The study seeks the number of layers at which MoTeSe (R3m) has a band gap of 1.4 eV, within 0.1 eV. We run r2SCAN+D3(BJ) in VASP to find it. Runs are available at 1, 2, 3 and 4 layers and at no other setting.

A first calculation at 2 layers gives 0.7 eV. The first value falls below the target, and a single run leaves the direction open. A run at 4 layers gives 0.0 eV. Since the result moves away from the target, we turn to the other side and run at 1 layer, which gives 1.4 eV. That meets the target of 1.4 eV within the tolerance, and the search stops after three runs.